**Biaxial strain in the (111) plane needed for the target density of Mg4TeSe3 (Pm-3m)**

At which biaxial strain in the (111) plane does the density of Mg4TeSe3 (Pm-3m) come to 4.21 g/cm³, within 0.01 g/cm³? We answer this with PET-OMat-S calculations in UPET 0.3.1. At present, runs can be done only at -2, -1, 0, +1 and +2 %.

At -2 %, the first run gives 4.39 g/cm³.

It is known that stretching a crystal usually lowers its density. With the value too high, the next setting is -1 %, and it gives 4.33 g/cm³.

A straight line through the last two runs reaches the target at about +1.0 %. The nearest available setting, +1 %, gives 4.21 g/cm³.

The target, 4.21 g/cm³, is met within tolerance. Search complete.